This search determines the pressure that brings the lattice parameter b of ScTaO4 (Cmc2_1) to 15.133 Å, within 0.060 Å. Calculations use MACE-MPA-0 and are performed in MACE 0.3.16. Runs are available only at the following settings: 0, 5, 10 and 15 GPa.

At 0 GPa, the calculated value is 15.949 Å. The current result is too high. It is known that pressure usually shortens the lattice parameters. Accordingly, 5 GPa is chosen next. Result: 15.631 Å. From a linear estimate the target lies at about 12.8 GPa. At 15 GPa, the nearest available setting, the value is 14.983 Å. Since the results at 5 GPa and 15 GPa bracket the target, 10 GPa is chosen next. Result: 15.293 Å. Result of the search: no suitable setting. The target value 15.133 Å lies between the results for the neighbouring settings 10 GPa and 15 GPa. Of these, 15 GPa is closer, at 14.983 Å. Interpolating linearly between them places the target near 12.6 GPa.